Using r2SCAN+D3(BJ)-ATM in the unnamed plane-wave code, I search for the pressure that gives Zn5Se2S3 (R3m) a volume per atom of 20.304 Å³, with a tolerance of 0.040 Å³. Only the following settings can be used for a run: 0, 1, 2 and 3 GPa.

My first run is at 3 GPa and gives 19.831 Å³. At this point the result was too low. It is known that pressure lowers the volume per atom, so the next run used 2 GPa and gave 20.065 Å³. A straight line through the last two runs reaches the target at about 1.0 GPa. The nearest available setting is 1 GPa, which gives 20.314 Å³. That is within the tolerance, so the search stops here.